# Matching a prescribed Debye temperature within crystals that contain carbon

Which of 8 crystals that contain carbon has a Debye temperature of 686.23 K, to within 7.00 K? The Debye temperature is obtained candidate by candidate from PET-OMat-S calculations in UPET. For each candidate, the mean atomic mass is available in advance:

\begin{tabular}{lrr}
\hline
candidate & structure & mean atomic mass (u) \\
\hline
TiTa7C8 & Pmmm & 88 \\
LaYRe4Si2C2 & Amm2 & 105 \\
Nb3CN2 & Amm2 & 53 \\
HfTiC & Cmmm & 79 \\
Y2CN & R-3m & 51 \\
TiCrAlC & P-3m1 & 35 \\
TaNb2C3 & P2/m & 67 \\
TaMoC2 & P4/mmm & 75 \\
\hline
\end{tabular}

Earlier calculations on crystals that contain carbon indicate that mean atomic mass and Debye temperature mostly move in opposite directions: a higher mean atomic mass usually accompanies a lower Debye temperature. The candidates are chosen accordingly.

The initial calculation, for TaMoC2, yields 562.51 K. As the result falls short of the target, the next candidate has a lower mean atomic mass. This is Nb3CN2, at 53 u, which gives 648.70 K. The value lies below the target. The search therefore moves to Y2CN, with a lower mean atomic mass of 51 u, and obtains 488.15 K. Against the expected trend, Y2CN gives a result further from the target. The mean atomic mass is evidently not the only factor, and the search goes on. Since the result is too low, TiCrAlC is chosen next for its lower mean atomic mass (35 u). Its calculation yields 688.08 K. This crystal is therefore the one sought, and the search ends.